A target volume per atom among crystals that contain strontium

We have 10 crystals that contain strontium and want one whose volume per atom is 21.008 Å³, plus or minus 0.600 Å³. One candidate at a time, we calculate it with HSE06 in VASP. For each candidate the mean atomic mass is already available, as listed below.

```
candidate	structure	mean atomic mass (u)
Sr2CaTe3	P-3m1	100
SrO	rock salt	52
SrO	CsCl type	52
SrHfO3	I4/mcm	63
SrZn2P2	P-3m1	56
BaSr3Ni4O8	Imm2	48
SrGeTeO6	P312	43
Sr4Cu4Se2SOF4	I4mm	55
Sr2CaSe3	P-3m1	75
Sr2CaS3	P-3m1	52
```

Earlier results for crystals that contain strontium show that those with a higher mean atomic mass mostly have a larger volume per atom. That gives us a way to choose the next candidate.

For the first run we take SrGeTeO6 and get 13.479 Å³.

We're under the target, so the next candidate should have a higher mean atomic mass. SrZn2P2 has 56 u, and it comes out at 20.715 Å³.

This result falls within the tolerance, which makes this crystal the one being looked for.